Target minimum direct gap in crystals that contain oxygen

This search looks for a minimum direct gap of 3.0 eV, within 0.1 eV, among 10 crystals that contain oxygen. Each candidate is calculated in turn, using HSE06@PBE in GPAW 26.7.0. The structures used here come from an earlier relaxation with r2SCAN.

For all candidates, the mean atomic mass is known in advance:

| candidate | mean atomic mass (u) |
|---|---|
| Zr2AlAgO6 (Pmm2) | 41.3 |
| CO2 (P3_221) | 14.7 |
| LuYAl2O6 (R3) | 41.4 |
| Zn2SiH2O5 (Imm2) | 24.1 |
| Ag4WO4 (I4/mmm) | 75.5 |
| BaMgSn2O6 (P4/mmm) | 49.5 |
| BaSrZr2O6 (Cmcm) | 50.3 |
| ZnIn4CdO8 (F-43m) | 54.6 |
| NbAlO4 (P2_1/c) | 30.6 |
| ZrTeH2O6 (R-3) | 31.7 |

Earlier results for crystals that contain oxygen show that those with a higher mean atomic mass mostly have a smaller minimum direct gap. This guides the choice. First candidate: ZrTeH2O6. Result: 5.0 eV. The result is above the target. Next is BaMgSn2O6, whose mean atomic mass is higher, at 49.5 u. It gives 3.0 eV. This crystal meets the target of 3.0 eV. The search ends here.